Selecting, from crystals that contain gallium, a crystal of given longitudinal speed of sound

The aim is to identify which of 12 crystals that contain gallium has a longitudinal speed of sound of 8.4 km/s, to within 0.2 km/s. The longitudinal speed of sound is calculated with r2SCAN+rVV10 in VASP 6.6.1, one candidate at a time.

Earlier calculations provide the volume per atom for every candidate. These values are collected below.

| candidate | structure | volume per atom (Å³) |
|---|---|---|
| Ga3As2P | I-4m2 | 21.69 |
| Y6AlGaC2 | Fm-3m | 22.96 |
| Ga3AsP2 | P3m1 | 20.88 |
| AlGa2SbAs2 | P3m1 | 24.55 |
| ScGa3 | Cu3Au type | 16.71 |
| Sc5GaN6 | P-62m | 13.01 |
| ScGaN2 | R-3m | 10.38 |
| BaGaO2F | P4/mmm | 12.78 |
| Ba2ScGaO4F2 | I4/mmm | 13.53 |
| GaN | zinc blende | 11.37 |
| GaTlSe2 | I4/mcm | 25.91 |
| GaIn3Sb4 | P-43m | 33.15 |

The choice of candidates draws on earlier results for crystals that contain gallium, which indicate that a larger volume per atom mostly goes together with a lower longitudinal speed of sound.

1. The calculation for GaTlSe2, taken first, gives 2.9 km/s.
2. Since the result falls short of the target, the next candidate is chosen with a smaller volume per atom. This is ScGaN2, with a volume per atom of 10.38 Å³, and its calculation yields 8.2 km/s.

As this value is within the tolerance of the target, the search is concluded, and this crystal is the one sought.